Looking through crystals that contain platinum for the required longitudinal speed of sound

This search covers 15 crystals that contain platinum. The target is a longitudinal speed of sound of 4.748 km/s, with a tolerance of 0.080 km/s, and I calculate the candidates singly with r2SCAN in the unnamed code. The table below gives the mean nearest-neighbour distance of each candidate, as known from earlier calculations.

| candidate | mean nearest-neighbour distance (Å) |
|---|---|
| Pd3PtSe8 (R-3) | 2.476 |
| Al4NiPt2Ru (Pmmm) | 2.561 |
| PtPb (NiAs type) | 2.804 |
| NiPtSi2 (Pmn2_1) | 2.347 |
| Sc4Pd3PtSb4 (P-43m) | 2.741 |
| Ti2Pt2SiGe (P-4m2) | 2.550 |
| VPt3 (Cu3Au type) | 2.756 |
| La4Pt4Bi3Sb (P-43m) | 2.971 |
| Al6Cu3PtRu2 (P4/mmm) | 2.573 |
| TiAl2Pt (P3m1) | 2.685 |
| Ta2Pt (I4/mcm) | 2.688 |
| Al4Pt (I4/mmm) | 2.734 |
| NiPt3Si4 (Pm) | 2.370 |
| PdPt3Te8 (R-3) | 2.734 |
| VPdPt (Pmmm) | 2.679 |

To choose the next candidate, I relied on earlier results for crystals that contain platinum: in these, a larger mean nearest-neighbour distance mostly comes with a lower longitudinal speed of sound. First I calculated VPdPt, and the longitudinal speed of sound is 5.240 km/s. Since the result is too high, I moved to VPt3, whose mean nearest-neighbour distance is larger at 2.756 Å. The result is 4.792 km/s. This is the crystal I was looking for, so the search ends after two runs.